Determination of the biaxial strain in the (001) plane at which BaCo2As2 (I4/mmm) attains a specified volume per atom

The volume per atom of BaCo2As2 (I4/mmm) is to be brought to 19.215 Å³, within 0.030 Å³, by adjusting the biaxial strain in the (001) plane. Each run is a PBEsol calculation in the unnamed plane-wave code. Runs can be performed only at 0, +1.5, +3 and +4.5 %.

A first run at 0 % gives 18.647 Å³. Given that stretching a crystal usually gives it more volume, a value that is too low points towards +1.5 %. The run at that setting gives 18.826 Å³. The straight line through the two most recent results meets the target at about +4.8 %. The nearest possible setting is +4.5 %, and it gives 19.194 Å³. That result lies within the tolerance, and the search is complete.

Table of runs, in order of execution:

```
strain (%)  volume per atom (Å³)
0                         18.647
1.5                       18.826
4.5                       19.194
```